Which of 10 crystals that contain antimony has a minimum direct gap of 0.23 eV, within 0.04 eV? We answer this by calculating the minimum direct gap of one candidate after another with PBE+D3(BJ) in the unnamed code.

The mean atomic mass, known beforehand for all candidates, is given in the table below.

<table>
<tr><th>candidate</th><th>mean atomic mass (u)</th></tr>
<tr><td>AlSbTeSe2 (R3m)</td><td>86.86</td></tr>
<tr><td>Bi2Sb2Te3Se3 (Cm)</td><td>128.12</td></tr>
<tr><td>AgSbBr4 (P3m1)</td><td>91.54</td></tr>
<tr><td>TaSbC2 (R3m)</td><td>81.68</td></tr>
<tr><td>AgSbCl4 (P3m1)</td><td>61.91</td></tr>
<tr><td>Bi2Sb4Te7Se2 (Cm)</td><td>130.41</td></tr>
<tr><td>BiSb3Te3S3 (R3m)</td><td>105.32</td></tr>
<tr><td>Sb2TeSeS (P2/m)</td><td>96.43</td></tr>
<tr><td>GaSbSe3 (Pnma)</td><td>85.68</td></tr>
<tr><td>SbI3Cl8 (P-1)</td><td>65.51</td></tr>
</table>

Earlier results for crystals that contain antimony show that those with a higher mean atomic mass mostly have a smaller minimum direct gap. This guides the choice of candidates. The calculation begins with BiSb3Te3S3 and yields 0.36 eV. Being above the target, the result calls for a higher mean atomic mass. The next candidate, Bi2Sb2Te3Se3 at 128.12 u, gives 0.21 eV. This matches the target of 0.23 eV, so the search ends with this crystal.